### A crystal with the chosen ionisation energy among films with (100) faces

Among 12 films with (100) faces, which one reaches an ionisation energy of 6.3 eV, to within 0.2 eV? Candidates are calculated one by one with PBEsol in VASP. Below, the candidates are listed with their band gap, taken from earlier calculations.

| candidate | crystal structure | film | band gap (eV) |
|---|---|---|---|
| ZrSiO4(100) | I4_1/amd | 9.9 Å | 4.25 |
| IrSbTe(100) | Pca2_1 | 12.8 Å | 0.17 |
| Sr2ZnAsP(100) | Cmc2_1 | 4.2 Å | 0.37 |
| BaCdAsF(100) | P4/nmm | 8.8 Å | 0.96 |
| BSbO4(100) | I-4 | 4.8 Å | 3.35 |
| Cd3Br4F2(100) | I4/mmm | 4.0 Å | 1.67 |
| NaZnAs(100) | P4/nmm | 10.3 Å | 0.18 |
| Ba2CdAs2(100) | Cmc2_1 | 6.8 Å | 0.64 |
| GeO2(100) | P4_32_12 | 5.0 Å | 3.42 |
| Al3SbAs2(100) | Imm2 | 4.1 Å | 1.70 |
| BaSrHf2O6(100) | I-42m | 5.8 Å | 3.57 |
| AlGaInN3(100) | P2_1 | 4.9 Å | 0.81 |

The choice is guided by earlier results for films with (100) faces. In these, crystals with a larger band gap mostly also have a higher ionisation energy. The calculation for AlGaInN3(100), the first candidate, gives 5.2 eV. That is too low, so the next candidate should have a larger band gap: Cd3Br4F2(100), with 1.67 eV. It gives 6.4 eV. So this is the crystal that fits the target of 6.3 eV. The search ends after two runs.